The aim is a minimum direct gap of 3.976 eV (tolerance 0.004 eV) for KI (rock salt), to be reached by adjusting the thickness of a film with (001) faces. All runs are carried out with ABINIT at the PBE level. Only the settings 7.2, 10.8, 14.4 and 18 Å can be used for runs.

A first calculation is made at 10.8 Å, with the result 3.913 eV. The value is below the target, and the direction of change is not yet known, so 18 Å is tried next. It gives 3.892 eV.

The direction was wrong, and the setting is therefore moved to the other side, to 7.2 Å. This gives 3.974 eV. The result agrees with the target, 3.976 eV, to within the tolerance. The search is therefore stopped.